## Setting the strain along [0001] under uniaxial stress so that Al5GaN6 (P3m1) has the required volume per atom

Problem: at which strain along [0001] under uniaxial stress does the volume per atom of Al5GaN6 (P3m1) reach 10.439 Å³, to within 0.020 Å³? This is answered by calculations with PET-MAD-S 1.6 in UPET. The runs are restricted to -2.4, -1.2, 0, +1.2 and +2.4 %, and no other settings are available.

Starting at 0 %, the calculation gives 10.573 Å³. At present the value is too high. It is known that stretching a crystal usually gives it more volume, so the search moves to -2.4 %. This gives 10.427 Å³. That is close enough to the target, so we stop here.